**The work function of films with (11-20) faces that contain carbon: a targeted search**

The question is which of 12 films with (11-20) faces that contain carbon has a work function of 3.75 eV, within 0.05 eV. We calculate the work function for one candidate at a time, with PBEsol in VASP. Earlier calculations already give the mean nearest-neighbour distance for every candidate. These values are collected in the following table.

```
candidate       crystal structure   film  mean nearest-neighbour distance (Å)
ZrSiC2(11-20)                P3m1  5.0 Å                               1.9475
Si2GeC(11-20)                P3m1  3.4 Å                               1.9208
WSiC2(11-20)                 P3m1  9.3 Å                               1.8950
La2CCl(11-20)                R-3m  7.6 Å                               2.5490
Hf2CN(11-20)                 R-3m  9.7 Å                               2.1915
Nb2C(11-20)             CdI2 type  7.8 Å                               2.1079
GePbC(11-20)                P-3m1  5.8 Å                               1.9936
ZrHfCN(11-20)                P3m1  4.8 Å                               2.1186
TiNbAlC(11-20)              P-3m1  6.1 Å                               2.2132
Nb2CS(11-20)             P6_3/mmc  4.9 Å                               2.2228
TiTaCN(11-20)                 R3m  6.1 Å                               2.0501
HfTaC2(11-20)                R-3m  4.8 Å                               2.1755
```

Among films with (11-20) faces that contain carbon, a larger mean nearest-neighbour distance mostly goes with a smaller work function, as earlier results show. We use this to choose which candidate to calculate. Run 1: ZrSiC2(11-20), which gives 3.57 eV. Too low. The next candidate should have a smaller mean nearest-neighbour distance, so we take WSiC2(11-20), whose mean nearest-neighbour distance is 1.8950 Å. Result: 4.63 eV. From a linear estimate through the two most recent results, the target should lie at a mean nearest-neighbour distance of about 1.9386 Å. The next candidate is Si2GeC(11-20), with 1.9208 Å, and it gives 4.55 eV. Here the search is closed with a negative result. The wanted crystal, aimed at 3.75 eV, should have a mean nearest-neighbour distance from 1.9208 Å to 1.9475 Å, judging by the guiding rule and the data at hand. No untried candidate has a mean nearest-neighbour distance there. Of all three runs, the one closest to the goal gave 3.57 eV for ZrSiC2(11-20).